The target is a density of 3.14 g/cm³ for MgAl2C2 (P-3m1). A deviation of up to 0.01 g/cm³ is acceptable. We change the pressure and calculate with PBEsol in VASP. Keep in mind that only a few settings are available. They are 0, 2, 4 and 8 GPa.

First we try 0 GPa. We obtain 2.98 g/cm³. The current value is too low. Here the physics helps, since pressure raises the density. The next setting is therefore 4 GPa. It gives 3.07 g/cm³. Let us use a straight line through the last two results. It suggests about 7.1 GPa. The closest setting we can run is 8 GPa. The result there is 3.15 g/cm³. This value lies within the tolerance. The search ends after three runs.